Calculations with PBEsol in Quantum ESPRESSO, done for one candidate at a time, are used to find which of 9 crystals that contain zinc has a mean nearest-neighbour distance of 2.3280 Å, within 0.0300 Å. The following table lists the known mean atomic mass of every candidate.

```
candidate    structure  mean atomic mass (u)
VZn2Al          P4/mmm                 52.17
Zn2BeSeS2         P3m1                 47.14
ZnGeN2            P3m1                 41.51
MgZn3SiSnO8        R3m                 35.37
Zn6CdHgS8         P3m1                 60.11
Mn3ZnN           Pm-3m                 48.84
ZnBeS2           P-4m2                 34.63
ZnIn         CsCl type                 90.10
Mg3ZnF8           C2/m                 24.19
```

For crystals that contain zinc, earlier results point to a trend: a higher mean atomic mass mostly comes with a larger mean nearest-neighbour distance. The choice of candidates follows it.

1. First comes ZnGeN2, whose mean nearest-neighbour distance comes out as 1.8735 Å.
2. For Zn6CdHgS8, chosen for its higher mean atomic mass of 60.11 u after a result that was too low, the calculation gives 2.3483 Å.

That is close enough to 2.3280 Å, so the search stops after two runs.